**Finding a target band gap among crystals of space group R3m that contain sulfur**

The question is which of 10 crystals of space group R3m that contain sulfur has a band gap of 1.726 eV, within 0.070 eV. The band gap is calculated for one candidate at a time with PBE in Quantum ESPRESSO. Already available for all candidates is the mean atomic mass, as listed below.

<table>
<tr><th>candidate</th><th>mean atomic mass (u)</th></tr>
<tr><td>Cd5Te2Se2S</td><td>100.7</td></tr>
<tr><td>Zn3Cd2TeS4</td><td>67.7</td></tr>
<tr><td>Na3SI</td><td>45.6</td></tr>
<tr><td>Hg5Te4S</td><td>154.5</td></tr>
<tr><td>Tl3SbS3</td><td>118.7</td></tr>
<tr><td>Cu4TeSeS2</td><td>65.6</td></tr>
<tr><td>Hf4SeS7</td><td>84.8</td></tr>
<tr><td>SnPbTeS</td><td>121.4</td></tr>
<tr><td>Sc4CdAs4S</td><td>62.4</td></tr>
<tr><td>Zn5SeS4</td><td>53.4</td></tr>
</table>

The candidates were chosen with the help of a trend seen in earlier results for crystals of space group R3m that contain sulfur: where the mean atomic mass is higher, the band gap is mostly smaller. The first candidate is Cd5Te2Se2S, for which 0.000 eV is obtained. Since the value is too low, a lower mean atomic mass is looked for. Na3SI (45.6 u) is chosen and gives 2.480 eV. Following a straight line through the last two results, a mean atomic mass of about 62.4 u should fit. Sc4CdAs4S, with 62.4 u, is the nearest remaining and gives 1.409 eV. The linear estimate from the last two results is a mean atomic mass of about 57.4 u. The remaining candidate nearest to that is Zn5SeS4, at 53.4 u, and it gave 1.451 eV. Search outcome: no match. According to the guiding rule and the values computed so far, the wanted crystal should have a mean atomic mass in the range 45.6 u to 53.4 u. No candidate left untested falls within this range. The closest value, 1.451 eV, was given by Zn5SeS4.